Searching crystals that contain aluminium for a given volume per atom

The task is to find a crystal with a volume per atom of 15.26 Å³, within 0.50 Å³, among 10 crystals that contain aluminium. Each candidate is calculated separately with CHGNet 0.3.0 in the chgnet package.

The mean atomic mass of every candidate is already known. The table lists it.

\begin{tabular}{lrr}
\hline
candidate & structure & mean atomic mass (u) \\
\hline
LaAl4Co & Pmma & 50.96 \\
AlGa2As3 & I-4m2 & 65.20 \\
YAl2InAs4 & P4/mmm & 69.67 \\
AlN & wurtzite & 20.49 \\
LaAl2FeO6 & I-42m & 34.47 \\
Al2Te3 & R-3c & 87.35 \\
La2YAlO6 & R-3 & 48.97 \\
AlCuO2 & P6\_3/mmc & 30.63 \\
Al7GaN8 & P3m1 & 23.17 \\
Al2B3N5 & R3m & 15.64 \\
\hline
\end{tabular}

The choice is guided by a trend seen in earlier results for crystals that contain aluminium. In these, the volume per atom is mostly larger where the mean atomic mass is higher. The first candidate is LaAl4Co. Its volume per atom comes out as 18.37 Å³. Since the value is too high, the next candidate should have a lower mean atomic mass. For LaAl2FeO6 (34.47 u), the result is 10.34 Å³. A straight line through the last two results puts the target at a mean atomic mass of about 44.57 u. Among the remaining candidates, La2YAlO6 comes nearest with 48.97 u, and it gives 13.34 Å³. The search ends without a match. On the results so far and the rule that guided the search, the wanted crystal should have a mean atomic mass between 48.97 u and 50.96 u. None of the untried candidates lies in that range. The closest result was that of La2YAlO6, at 13.34 Å³.